The aim is to find the biaxial strain in the (11-20) plane at which the mean nearest-neighbour distance of ZnSiN2 (R3m) reaches 1.798 Å, within 0.001 Å. This is determined by calculations with PET-OMAD-S in UPET 0.3.1. Runs can be performed at 0, +1.5, +3 and +4.5 %, and at no other setting.

At +1.5 %, the first run yields 1.787 Å.

It is known that stretching a crystal usually moves its atoms apart. As the value was too low, the search moved to +3 %, and the result was 1.793 Å.

The linear estimate from the last two runs is about +4.3 %. The run is made at +4.5 %, the nearest available setting, and gives 1.798 Å.

This is within the tolerance, and the search was stopped after three runs.